The biaxial strain in the (11-20) plane at which the maximum zone-centre phonon frequency without LO shift of ScAuSe2 (P3m1) reaches 271.6 cm⁻¹, within 0.6 cm⁻¹, was sought by calculations at the PBEsol level with VASP 6.6.1. For this search, computations are limited to the settings -1.2, 0, +1.2 and +2.4 %.

The search was started at +1.2 %. The result was 280.3 cm⁻¹.

The first value lies above the target. To establish which way to proceed, a second run was carried out at 0 %. The result was 276.3 cm⁻¹.

The last two results, joined by a straight line, place the target at about -1.4 %. At -1.2 %, the nearest setting available, 271.7 cm⁻¹ was obtained.

The tolerance is met, and the search is concluded with three runs in total.